**Screening of films with (100) faces for a target electron affinity**

This search looked for a crystal among 9 films with (100) faces with an electron affinity of 2.6 eV, within 0.1 eV. The electron affinity was computed one candidate at a time, with optB88-vdW in SIESTA. All crystals had first been relaxed with r2SCAN, and these structures were then used for the calculations.

Before the search, the band gap of each candidate was collected from earlier calculations:

\begin{tabular}{lrrr}
\hline
candidate & crystal structure & film & band gap (eV) \\
\hline
AlGa4As5(100) & Imm2 & 8.1 Å & 1.2 \\
Sr2TiSnO6(100) & P4/mbm & 8.5 Å & 2.2 \\
LiC(100) & Immm & 7.3 Å & 3.5 \\
YClO(100) & P4/nmm & 9.7 Å & 4.4 \\
Ge(100) & P4\_32\_12 & 8.9 Å, H-capped & 1.2 \\
AlIn2As3(100) & I-4m2 & 6.3 Å & 0.5 \\
Mg2Cd2HgTeSe4(100) & C2 & 9.7 Å & 1.1 \\
LaZnSbO(100) & P4/nmm & 6.3 Å & 0.3 \\
AlGa2Sb3(100) & Imm2 & 6.5 Å & 0.2 \\
\hline
\end{tabular}

The choice was guided by earlier results for films with (100) faces, in which a larger band gap was mostly found together with a smaller electron affinity.

The first calculation was for AlGa4As5(100), and the result was 3.9 eV. To bring the value down, a candidate with a larger band gap was needed. The choice was LiC(100), at 3.5 eV, and its result was 2.6 eV. Since this was close enough to 2.6 eV, this crystal was the one looked for and the search ended after two runs.